The aim was to find the pressure that brings the volume per atom of ScAlO3 (R-3c) to 9.482 Å³, within 0.040 Å³. I calculated it with PET-OMat-S in UPET 0.3.1. Only the settings 0, 5, 10, 15 and 20 GPa are open to calculation here.

I started at 0 GPa, which gives 9.696 Å³. The current value is too high. From physics, pressure lowers the volume per atom. The next setting is therefore 10 GPa, and there the value is 9.246 Å³.

Drawing a straight line through the last two points puts the target at about 4.8 GPa. At 5 GPa, the closest available setting, the result is 9.455 Å³. This is within the tolerance, so I ended the search here.